### LaScO3 (P3m1): finding the pressure that gives the wanted volume per atom

Target: a volume per atom of 13.5 Å³ for LaScO3 (P3m1), within 0.1 Å³. To get there, the pressure is changed and each run is calculated in Quantum ESPRESSO 7.5 with PBE. Calculations are limited to 0, 3, 6 and 12 GPa.

First run at 0 GPa: 14.2 Å³.

Current value too high. As pressure lowers the volume per atom, 3 GPa is the setting to try now. It gives 13.8 Å³.

On a linear estimate the target lies at about 5.3 GPa. The closest setting that can be run is 6 GPa: 13.5 Å³.

This meets the target of 13.5 Å³. Search ends.